# Locating a crystal with a chosen change in volume per atom among point defects in crystals that contain mercury

The question here is which of 11 point defects in crystals that contain mercury has a change in volume per atom of -1.8 % to within 0.1 %. We calculate the change in volume per atom candidate by candidate with PBE, using GPAW.

We start from the distance to the site's neighbours values of the candidates, which earlier calculations have already provided.

| candidate | crystal structure | defect | mean distance to neighbours (Å) |
|---|---|---|---|
| Cd5HgTe4Se2 | P3m1 | Bi-doped, cell of 36 atoms | 2.884 |
| MnHgTe2 | P-4m2 | Al-doped, cell of 32 atoms | 2.684 |
| ZnCdHg2Te4 | Pmm2 | 25% As | 2.559 |
| ZnHgTeS | R3m | 14.3% As | 2.474 |
| ZnCdHgS3 | P3m1 | 16.7% Ag | 2.520 |
| ZnHg4Te5 | R3m | Sb-doped, cell of 30 atoms | 2.762 |
| ZnHgTeSe | Pmm2 | Bi-doped, cell of 32 atoms | 2.780 |
| CdHgSeS | R3m | 14.3% As | 2.603 |
| Hg2PI | R3m | 25% Se | 2.781 |
| Zn2Hg2SeS3 | P3m1 | Cd-doped, cell of 48 atoms | 2.614 |
| Hg5Te3Se2 | Imm2 | 10% Al | 2.579 |

Earlier work on point defects in crystals that contain mercury shows that their distance to the site's neighbours and change in volume per atom mostly rise together: a larger distance to the site's neighbours tends to mean a larger change in volume per atom. This informs our choice.

The first candidate is Bi-doped Cd5HgTe4Se2, with a change in volume per atom of 1.4 %.

To bring the result down, we pick a crystal with a smaller distance to the site's neighbours, namely Sb-doped ZnHg4Te5 (2.762 Å), and obtain -0.4 %.

Drawing a straight line through the last two points, we expect the target at a distance to the site's neighbours of roughly 2.667 Å. Al-doped MnHgTe2, at 2.684 Å, is the nearest of those remaining and gives -0.7 %.

Being above the target, this calls for a candidate with a smaller distance to the site's neighbours. Cd-doped Zn2Hg2SeS3, at 2.614 Å, gives 1.0 %.

Against expectation, the value for Cd-doped Zn2Hg2SeS3 moved away from the target, so the distance to the site's neighbours is only part of the picture. We continue nonetheless. Being above the target, this calls for a candidate with a smaller distance to the site's neighbours. ZnHgTeS with 14.3% As, at 2.474 Å, gives -1.9 %.

That result lies within the tolerance, which makes this crystal the one sought. The search took five runs in total.